**Which of the crystals of space group P2_1/m has the wanted minimum direct gap?**

Which of 8 crystals of space group P2_1/m has a minimum direct gap of 0.682 eV, within 0.100 eV? To answer this, we calculate the minimum direct gap with r2SCAN in GPAW 26.7.0, one candidate at a time. The table below lists the volume per atom of each candidate, taken from earlier calculations.

```
candidate	volume per atom (Å³)
Si2GeN4	11.09
Si3Ge	20.81
SiGe	21.47
In6Se7	26.20
HfTiSe4	22.05
SiGe3	22.13
NaHS	16.87
PbSO3	14.73
```

The choice is guided by earlier results for crystals of space group P2_1/m. In these, a larger volume per atom mostly comes with a smaller minimum direct gap.

Our first choice is PbSO3, and its minimum direct gap turns out to be 3.710 eV.

This is above the target. A larger volume per atom should help. SiGe3 has a volume per atom of 22.13 Å³, and its result is 0.275 eV.

A straight line through the last two results puts the target at a volume per atom of about 21.25 Å³. Of the remaining candidates, SiGe comes nearest, with 21.47 Å³, and gives 0.870 eV.

Too high. HfTiSe4, with a larger volume per atom of 22.05 Å³, comes next. It yields 0.618 eV.

This matches the target within the tolerance, so this crystal is the one we were looking for.